We are looking for a volume per atom of 31.23 Å³, within 0.80 Å³, among 10 crystals with the rock-salt structure. The volume per atom is calculated for one crystal at a time, with PBE+SOC in the unnamed plane-wave code. We already know the mean atomic mass of every candidate, as listed below.

| candidate | mean atomic mass (u) |
|---|---|
| YbS | 102.6 |
| YbSe | 126.0 |
| TlCl | 119.9 |
| YbTe | 150.3 |
| MoN | 55.0 |
| ScN | 29.5 |
| YbO | 94.5 |
| NbN | 53.5 |
| HfC | 95.3 |
| TiC | 29.9 |

Among crystals with the rock-salt structure, a higher mean atomic mass has mostly gone with a larger volume per atom in earlier results, which tells us where to look.

1. Our first calculation is for YbO, and it gives a volume per atom of 13.86 Å³.
2. This is too low, so a crystal with a higher mean atomic mass is chosen next: YbTe, with a mean atomic mass of 150.3 u. It gives 30.74 Å³.

The result is close enough, so the search can stop here with this crystal.